The ionisation energy of films that contain cadmium and the choice of a crystal

The task is to find which of 11 films that contain cadmium has an ionisation energy of 6.146 eV, within 0.070 eV. The ionisation energy is calculated with r2SCAN+D3(BJ) in VASP 6.6.1, one candidate at a time. A word on the structures: they were relaxed with PBEsol before the calculations reported here. For each candidate, the band gap is already known from previous calculations, and the table below gathers them.

```
candidate         crystal structure                     film  band gap (eV)
Cd4SbPCl2(11-20)                  –   9 Å, Sb at the surface           1.08
CdSe(11-20)                wurtzite                   10.8 Å           1.87
Cd2PCl(11-20)                     –    9 Å, P at the surface           1.23
CdO(110)                zinc blende                   10.7 Å           0.66
Cd4AsPCl2(11-20)                  –   9 Å, As at the surface           1.18
CdHgTeS(11-20)                 P3m1                    6.6 Å           1.66
Be2Cd3TeS4(100)               I-4m2                    5.8 Å           0.18
Mg2ZnCdO4(001)                    –  12 Å, Cd at the surface           0.76
CdCN2(110)                    I-42d                   13.8 Å           2.47
Cd2HgSeS2(11-20)               P3m1                    8.4 Å           1.58
Cd4BiPCl2(11-20)                  –   9 Å, Bi at the surface           0.99
```

Among films that contain cadmium, a larger band gap has mostly gone together with a higher ionisation energy in earlier results, and the search makes use of this.

The first candidate is Cd4SbPCl2(11-20), whose ionisation energy comes out as 5.222 eV. Too low. Following the rule of thumb, we choose CdSe(11-20), whose band gap of 1.87 eV is larger, and find 6.048 eV. To bring the value up, we move to a larger band gap and take CdCN2(110), at 2.47 eV. The calculation gives 6.128 eV. With this, the crystal that matches the target of 6.146 eV has been found.